Among 9 crystals that contain germanium, the aim is to find one with a density of 7.366 g/cm³, within 0.200 g/cm³, by calculating the density with r2SCAN in VASP 6.6.1 for one candidate after another. Already known for each candidate is the mean atomic mass, given in the following table.

```
candidate  structure  mean atomic mass (u)
Ge3Sn           Cmcm                  84.1
SiGe9          I-4m2                  68.2
WGe2          I4/mmm                 109.7
SiGeSnO6          Cc                  35.0
GeSiC2        P6_3mc                  31.2
TiGeO4          P312                  30.7
Ti2SiGe3      C222_1                  57.0
GePbC          P-3m1                  97.3
Si3GeC6           Cm                  22.9
```

Earlier results for crystals that contain germanium show that those with a higher mean atomic mass mostly have a higher density, which guides the choice among these candidates.

First comes SiGeSnO6, with a density of 4.592 g/cm³. The value falls short, so the choice falls on a higher mean atomic mass: SiGe9 (68.2 u) yields 5.012 g/cm³. Too low a result calls for a higher mean atomic mass, and GePbC, with 97.3 u, gives 7.916 g/cm³. On a straight line through the two latest results, the target lies near a mean atomic mass of 91.8 u. Among the remaining candidates, Ge3Sn (84.1 u) is closest and yields 5.423 g/cm³. No crystal was found. According to the guiding rule and the values computed so far, the wanted structure should have a mean atomic mass between 84.1 u and 97.3 u, but no untried candidate has a value in that range. The closest result was the 7.916 g/cm³ obtained for GePbC.